We ask at which pressure the volume per atom of ZnGeSeC (I2_12_12_1) reaches 15.8 Å³, within 0.1 Å³, and answer with PBEsol calculations in Quantum ESPRESSO. The answer has to come from a fixed set of settings, because runs are possible only at 0, 5, 10 and 20 GPa.

At 0 GPa, our first run yields 16.6 Å³. So far the result is too high. We know that pressure lowers the volume per atom. This points us to 10 GPa, and the run there gives 15.3 Å³.

We fit a straight line to the last two runs and read off about 6.2 GPa. The run at 5 GPa, nearest to that, gives 15.9 Å³. The result matches 15.8 Å³ within the tolerance, which ends the search.